Among 12 crystals of space group R3m that contain sulfur, which one comes to a bulk modulus of 65 GPa, within 1 GPa? To find out, PET-OMat-S calculations are run in UPET 0.3.1, one crystal at a time. From previous calculations, the mean nearest-neighbour distances of the candidates are:

\begin{tabular}{lr}
\hline
candidate & mean nearest-neighbour distance (Å) \\
\hline
Mg4Cu4Se3S5 & 2.3699 \\
Mg5Se2S3 & 2.4903 \\
Cu5SeS4 & 2.2570 \\
Cu3AsSe3S & 2.3362 \\
Mg2Zn3SeS4 & 2.4017 \\
SnSeS & 2.6544 \\
Zn5Te4S & 2.5788 \\
NaZrS2 & 2.6752 \\
ZnCuTeS & 2.3746 \\
Zn3Cd2Te2S3 & 2.5176 \\
Mg3Cd2TeS4 & 2.5300 \\
Zn4CdSe3S2 & 2.4298 \\
\hline
\end{tabular}

Among crystals of space group R3m that contain sulfur, a larger mean nearest-neighbour distance has mostly gone with a lower bulk modulus in earlier results. The search uses this to pick candidates. The search begins with ZnCuTeS, whose bulk modulus is 56 GPa. The result is too low. We move to a crystal with a smaller mean nearest-neighbour distance, Cu5SeS4 (2.2570 Å), which gives 81 GPa. A linear estimate through the last two points gives a mean nearest-neighbour distance of about 2.3323 Å. The remaining crystal closest to that is Cu3AsSe3S, at 2.3362 Å. It comes out at 66 GPa. So this crystal meets the target 65 GPa, and no further candidates need to be checked.